The question is which of 10 crystals of space group P2/m that contain nitrogen has a bulk modulus of 246.74 GPa, within 4.00 GPa. The bulk modulus is calculated with PET-MAD-S 1.6 in UPET, one candidate at a time.

The table below lists the formation energy of every candidate, taken from earlier calculations.

| candidate | formation energy (eV/atom) |
|---|---|
| Zr2TiMoN4 | −1.52 |
| ZrTi2N3 | −1.93 |
| Y2ScInN4 | −1.53 |
| Y6ScAlN8 | −1.85 |
| La4H2N3F | −1.73 |
| Ta6CN5 | −0.99 |
| Y4Sc3InN8 | −1.79 |
| Nb6CN5 | −1.09 |
| V6CN5 | −1.10 |
| YScAl2N4 | −1.62 |

Earlier results show a trend among crystals of space group P2/m that contain nitrogen: the formation energy and the bulk modulus mostly rise together, so a higher formation energy points to a higher bulk modulus. The candidates are chosen accordingly. For ZrTi2N3, the first candidate, the result is 241.89 GPa. A value that is too low calls for a higher formation energy, so Y6ScAlN8, whose formation energy is −1.85 eV/atom, is calculated next, giving 159.25 GPa. With Y6ScAlN8, the result moved the wrong way, a sign that the formation energy does not determine everything. The search proceeds nonetheless. Since the result falls short of the target, the next choice is Zr2TiMoN4, whose formation energy of −1.52 eV/atom is higher. It yields 247.60 GPa. This is the crystal that matches 246.74 GPa, found after three runs.